**Search among crystals that contain nitrogen for a given volume per atom**

Using PBE in VASP, candidates from 14 crystals that contain nitrogen are calculated one after another to find a volume per atom of 12.99 Å³, within 0.30 Å³. The table below lists the mean atomic mass, already known, for each candidate.

```
candidate	mean atomic mass (u)
Sc3InN4 (R-3m)	38.21
Ga3In3As2N4 (Cm)	63.29
Ba2Ti2N3F3 (Cm)	46.94
In6AsN5 (Cm)	69.49
VN (rock salt)	32.47
Hf3TiCN3 (I4mm)	79.67
ScGa2InN4 (Pm)	44.41
Al2Ga4PN5 (P3m1)	36.16
TaNb3C2N2 (Pmm2)	63.96
AlIn2Sb2N (C2/m)	85.69
Y2Sc3Al3N8 (Cm)	31.61
YIn3N4 (Cmmm)	61.17
Sn2PN (R-3m)	70.60
Y3AlN4 (C2/m)	43.72
```

Guiding the choice is a trend seen in earlier results for crystals that contain nitrogen, where a higher mean atomic mass mostly goes with a larger volume per atom. A first calculation, for VN, yields a volume per atom of 8.74 Å³. Too low. Next comes Ba2Ti2N3F3, whose mean atomic mass is higher, at 46.94 u, and its result is 15.18 Å³. The last two results, joined by a straight line, point to a mean atomic mass near 42.02 u. Next is Y3AlN4, whose mean atomic mass of 43.72 u is closest, and it gives 13.34 Å³. With the result too high, Sc3InN4 is chosen for its lower mean atomic mass of 38.21 u. It yields 11.91 Å³. After four runs, the screen ends without a match. Going by the results so far and the rule that guided the search, the wanted crystal should have a mean atomic mass between 38.21 u and 43.72 u, yet none of the untried candidates falls in that range. The closest result was that of Y3AlN4, with 13.34 Å³.